# Finding a wanted formation energy among crystals that contain zinc

Among 12 crystals that contain zinc, we look for a formation energy of −3.00 eV/atom, with a tolerance of 0.10 eV/atom. The formation energy is calculated with PBEsol in SIESTA, one crystal after another. We already know the mean atomic mass of all candidates. It is listed here.

```
candidate              mean atomic mass (u)
Ba2ZnBiP (Ima2)                      116.00
ZnCuO2 (P4/mmm)                       40.23
Mg2Zn3CdO6 (R3)                       37.76
Zn2PbBi (Pm)                         136.73
Ca2ZnCl2O2 (I4/mmm)                   35.49
LaMn4Zn8 (I4/mmm)                     67.82
Zn2Co2Ru2SiGe (P-4m2)                 68.94
Zn4SnO5 (R3m)                         46.02
ZnCdTeSe (P3m1)                       96.09
Cs2MgZnF6 (Fm-3m)                     46.95
CaZn2Sb2 (P-3m1)                      82.87
ScZnAlO4 (Imma)                       28.76
```

For crystals that contain zinc, earlier results suggest that the mean atomic mass and the formation energy tend to rise together. That helps in choosing which candidate to try. Our first choice is Mg2Zn3CdO6, with a result of −1.83 eV/atom. The result is above the target. Next is ScZnAlO4, with a lower mean atomic mass of 28.76 u, which gives −2.97 eV/atom. This is the crystal we were after, which ends the search after two runs.